The aim is to find the strain along [100] under uniaxial stress at which Mg2SiGeN4 (Pc) has an effective hole mass of 1.68 mₑ within 0.01 mₑ, using PBE calculations in SIESTA. Before the property calculations, each structure was relaxed with PBEsol. Runs are available only at 0, +1.2, +2.4 and +3.6 %.

At +2.4 %, the starting point, the result is 1.74 mₑ.
This is too high, and one run does not show which way to go, so a second run is made at +3.6 %. It gives 1.79 mₑ.
A linear estimate from the last two runs puts the target near +1.0 %. The closest setting available is +1.2 %, and it yields 1.67 mₑ.
This is within the tolerance, and the search ends.